Let me now determine at which thickness of a film with (001) faces the mean nearest-neighbour distance of Pt (fcc) equals 2.6809 Å to within 0.0020 Å. I calculate it with LDA, running GPAW. The runs I have available cover 3.9, 7.8, 11.7 and 15.6 Å and nothing in between.

I begin at 11.7 Å, which gives 2.7229 Å. So far the result is too high, but one point alone does not show the direction. At 15.6 Å I obtain 2.7284 Å.

Wrong direction, then. At 7.8 Å, on the other side, the result is 2.7066 Å. The last step went the right way but not far enough, so I go on to 3.9 Å. This gives 2.6799 Å. That meets the target 2.6809 Å within the tolerance, and I stop.

The next table gathers the runs described so far, listed in the order I ran them.

| thickness (Å) | mean nearest-neighbour distance (Å) |
|---|---|
| 11.7 | 2.7229 |
| 15.6 | 2.7284 |
| 7.8 | 2.7066 |
| 3.9 | 2.6799 |